At which pressure does La2ZnNiSb4 (P-4m2) attain a volume per atom of 22.021 Å³, within 0.100 Å³? PBEsol calculations in VASP address this. The accessible settings are limited to 0, 2, 4 and 8 GPa.

The first run, at 0 GPa, gives 24.076 Å³. At this stage the result is too high. It is known that pressure lowers the volume per atom. The search therefore moves to 4 GPa, which yields 22.920 Å³. From a straight line through the two latest results, the target lies near 7.1 GPa. We use 8 GPa, the closest setting, and obtain 22.005 Å³. This lies within the tolerance of the target, so the search ends after three runs.

Below, the runs appear in the order in which they were made.

| pressure (GPa) | volume per atom (Å³) |
|---|---|
| 0 | 24.076 |
| 4 | 22.920 |
| 8 | 22.005 |